The volume per atom of MnBe2 (P6_3/mmc) as the biaxial strain in the (0001) plane is varied

The aim was a volume per atom of 8.27 Å³ for MnBe2 (P6_3/mmc), within 0.02 Å³, by varying the biaxial strain in the (0001) plane. Calculations used PBEsol in VASP. Only -0.8, 0, +0.8 and +1.6 % are available as settings for the runs.

Starting at 0 %, we obtain 8.17 Å³. The current result is too low. Because stretching a crystal usually gives it more volume, the search moved to +0.8 %, which gave 8.27 Å³. This lies within the tolerance, which ends the search after two runs.